The mean nearest-neighbour distance of Nd2Ir2O7 (Fd-3m) is to reach 2.110 Å, within 0.001 Å, by choice of the biaxial strain in the (001) plane. Runs use PBE in VASP. No settings other than 0, +1.5, +3 and +4.5 % are available for runs.

The search starts at 0 %, with a result of 2.094 Å.
The current value is too low. It is known that stretching a crystal usually moves its atoms apart. The next setting is therefore +3 %, giving 2.110 Å.
This meets the target within the tolerance. The search ends after two runs.